The question was at which pressure the band gap of AlGa3O6 (Cm) reaches 2.68 eV, within 0.02 eV. I answered it with PBE+D3 calculations in GPAW. For the geometries, I used structures relaxed with PBE. Runs are possible at 0, 2, 4 and 8 GPa and at no setting in between.

The first run, at 0 GPa, gave 2.48 eV.

Because the starting run was at the edge of the settings and fell short, the candidates narrowed to one side. Running 2 GPa gave 2.58 eV.

The last two runs, joined by a straight line, point to roughly 4.0 GPa. I used 4 GPa, the closest available, and it gave 2.68 eV.

That was close enough, so the search ended after three runs.

All of the runs above are collected here in the order I ran them.

```
pressure (GPa)  band gap (eV)
0                        2.48
2                        2.58
4                        2.68
```